### Notes on pressure and the target volume per atom of Cu (fcc)

Goal for Cu (fcc): find the pressure that gives a volume per atom of 10.910 Å³, to within 0.030 Å³. Runs are done in VASP at the PBEsol level. Runs can be done only at 0, 3, 6, 9 and 12 GPa.

Starting at 0 GPa, the calculation gives 11.338 Å³. Current value too high. As pressure lowers the volume per atom, 3 GPa is the setting to try now. It gives 11.144 Å³. On a linear estimate the target lies at about 6.6 GPa. The closest setting that can be run is 6 GPa: 10.968 Å³. Continuing past the last setting, 9 GPa is tried and yields 10.805 Å³. Between 6 GPa and 9 GPa the result passes 10.910 Å³, yet both miss the tolerance. There is no setting in between. Best available: 6 GPa, giving 10.968 Å³. By a straight line between the two, the target would be reached at roughly 7.1 GPa.